For Ga3InSb4 (Pmm2), I searched for the share of Ga replaced by Al that gives a density of 5.064 g/cm³, within 0.040 g/cm³. The runs used PBE in VASP. Any run would have to use one of 0, 33.3, 66.7 and 100 %.

The first run, at 0 %, gives 5.332 g/cm³. Since the first run already used a setting at the end of the range, there was nowhere to go but back. Its value had been too high. I moved to 33.3 %. That run gives 5.040 g/cm³. That is within the tolerance, so the search stops here.